Search over pressure for AlIn3B2N6 (Cm). Target lattice parameter a: 11.996 Å ± 0.007 Å. Method r2SCAN, program VASP 6.6.1. The grid of settings is fixed at 0, 2.5, 5 and 10 GPa, so every run has to use one of these.

The starting run, at 0 GPa, yields 12.055 Å. As pressure usually shortens the lattice parameters, a value that is too high calls for a step toward 5 GPa. That run gives 11.979 Å. Between 0 GPa and 5 GPa the target is crossed, so 2.5 GPa is tried: 12.016 Å. Between 2.5 GPa and 5 GPa there is no further setting, and neither hits 11.996 Å within tolerance. Best result: 5 GPa, at 11.979 Å. Interpolating linearly between the two gives about 3.9 GPa for the target.